Tuning the density of WSeS (P6_3mc) by biaxial strain in the (0001) plane

This exercise finds the biaxial strain in the (0001) plane giving WSeS (P6_3mc) a density of 8.586 g/cm³, within 0.020 g/cm³. All runs are PET-OMat-S+D3(BJ) calculations in UPET. The calculations can be set up for the following settings and no others: -1, 0, +1 and +2 %.

Starting at 0 % gives 8.723 g/cm³. So far the result is too high. We know that stretching a crystal usually lowers its density. This points to +2 % as the next setting, which gives 8.470 g/cm³.

The last two runs define a line that meets the target near +1.1 %. Running at +1 %, the nearest setting, gives 8.595 g/cm³. The result lies within the tolerance, and the target of 8.586 g/cm³ is met after three runs.